**Search for a specified formation energy among crystals with the wurtzite structure**

This memo describes a search among 12 crystals with the wurtzite structure for one with a formation energy of −0.32 eV/atom, within 0.06 eV/atom. Candidates are calculated one by one with PBE in VASP.

Known values of the mean atomic mass for the candidates are as follows.

```
candidate,mean atomic mass (u)
ZnS,48.72
BeTe,68.31
BeS,20.54
WN,98.92
CdAs,93.67
InN,64.41
AlN,20.49
GeS,52.34
SnC,65.36
ZnTe,96.49
VN,32.47
LiCl,21.20
```

Earlier results for crystals with the wurtzite structure show that those with a higher mean atomic mass mostly have a higher formation energy. This guides the choice of the next candidate.

The first candidate is ZnS, whose formation energy comes out as −0.80 eV/atom. Since the result falls short of the target, the next candidate should have a higher mean atomic mass. This is BeTe (68.31 u), which gives −0.35 eV/atom. This crystal matches the target of −0.32 eV/atom within the tolerance. The search ends after two runs.